To find a crystal with a minimum direct gap of 2.774 eV within 0.200 eV among 17 crystals that contain gallium, candidates are calculated one after another with SCAN in VASP.

The following table collects the mean nearest-neighbour distance of each candidate from earlier calculations.

```
candidate	mean nearest-neighbour distance (Å)
Li2GaRhO4 (P-3m1)	1.8322
Ga2SbP (P-4m2)	2.4670
Al3GaIn4N8 (Cm)	1.9668
AlGaInP3 (P3m1)	2.3844
Ga2CdS4 (I-4)	2.3197
ScAl6GaN8 (C2/m)	2.0048
GaN (rock salt)	2.1068
CsGaF4 (I-4m2)	1.9941
GaAlN2 (P4/mmm)	2.0625
GaIn3N4 (P3m1)	2.0741
Ga2In2As3P (P3m1)	2.4811
Al3GaB2N6 (P3m1)	1.7244
Al3GaSb4 (P-4m2)	2.6657
Al3Ga2P5 (I-4m2)	2.3624
Sc3GaN4 (R-3m)	2.2061
GaAl3N4 (P-4m2)	1.8958
Ga2CdS4 (spinel)	2.4712
```

For crystals that contain gallium, earlier results link a larger mean nearest-neighbour distance with a smaller minimum direct gap in most cases, which indicates where to look next.

Calculation starts with GaN, whose minimum direct gap comes out at 3.307 eV.

A value that is too high calls for a larger mean nearest-neighbour distance, so Ga2CdS4 (I-4), whose mean nearest-neighbour distance is 2.3197 Å, is calculated next, giving 2.685 eV.

This crystal meets the target of 2.774 eV, so the search ends after two runs.